The question is which of 11 crystals of three elements has a minimum direct gap of 3.678 eV, within 0.100 eV. The minimum direct gap is calculated for one candidate at a time with HSE03 in the unnamed code. Before these calculations, all structures had been relaxed with rVV10.

The table below gives the mean atomic mass of each candidate, which is already available.

| candidate | mean atomic mass (u) |
|---|---|
| Sb2TeSe2 (R-3m) | 105.81 |
| W2Te3Se (P3m1) | 138.24 |
| AlBN2 (Amm2) | 16.45 |
| WMoO6 (Amm2) | 46.97 |
| LuSBr (Pmmn) | 95.64 |
| CrMo3O12 (Pm) | 33.24 |
| GaSBr (Pmmn) | 60.56 |
| Sc2TeSe2 (R-3m) | 75.09 |
| Sc2Ge2Te5 (P-3m1) | 97.02 |
| WTeSe (P6_3mc) | 130.14 |
| Bi2TeSe2 (R-3m) | 140.70 |

The choice of candidates is guided by earlier results for crystals of three elements, in which a higher mean atomic mass has mostly gone together with a smaller minimum direct gap.

For the first candidate, Sc2Ge2Te5, the calculated minimum direct gap is 1.021 eV. The result is too low, so a crystal whose mean atomic mass is lower comes next. That is CrMo3O12 (33.24 u), which gives 2.373 eV. Being too low, this calls for a candidate with a mean atomic mass that is lower. AlBN2, at 16.45 u, gives 3.750 eV. That matches the target of 3.678 eV, and the search ends after three runs.